We look for the biaxial strain in the (001) plane that brings the mean nearest-neighbour distance of In4SbPN2 (Cm) to 2.3015 Å (tolerance 0.0010 Å), calculating with PBEsol in the unnamed code. Keep in mind that runs are restricted to -1, 0, +1 and +2 %.

The search begins at 0 %, with a result of 2.2933 Å. The value so far is too low. Since stretching a crystal usually moves its atoms apart, the next setting to try is +2 %. It gives 2.3091 Å.

A straight line through the last two runs reaches the target at about +1.0 %. The nearest available setting is +1 %, which gives 2.3009 Å. That matches 2.3015 Å within the tolerance, so no more runs are needed.